For 10 crystals that contain lithium, the minimum direct gap is computed candidate by candidate with PBE in FLEUR MaX-R8.1 until one reaches 4.47 eV within 0.10 eV. All structures had been relaxed with PBEsol prior to these calculations.

The mean atomic mass of each candidate is known beforehand and listed below.

```
candidate            mean atomic mass (u)
Li3Bi (P6_3/mmc)                    57.45
Li2S (antifluorite)                 15.31
Li2ZnO2 (P-3m1)                     22.25
SrLiIn3P4 (P-43m)                   62.55
Li3Ag3BrCl5 (P3m1)                  50.13
Li2TiF6 (P4_2/mnm)                  19.53
LiCuO2 (C2/m)                       25.62
Li2TiO3 (Immm)                      18.29
RbLiBrCl (R3m)                      51.94
Li2NbBiO6 (R-3)                     41.18
```

For crystals that contain lithium, a smaller minimum direct gap is mostly found together with a higher mean atomic mass, according to earlier results. Candidates are chosen accordingly. The first candidate, Li3Ag3BrCl5, gives a minimum direct gap of 1.56 eV. The last value lies below the target. Moving to a lower mean atomic mass, Li2TiO3 (18.29 u) is calculated, and 2.43 eV is obtained. The value falls short of the target. Li2S, whose mean atomic mass is lower at 15.31 u, is calculated next. It gives 4.38 eV. Li2S meets the target with 4.38 eV (target 4.47 eV), after three runs.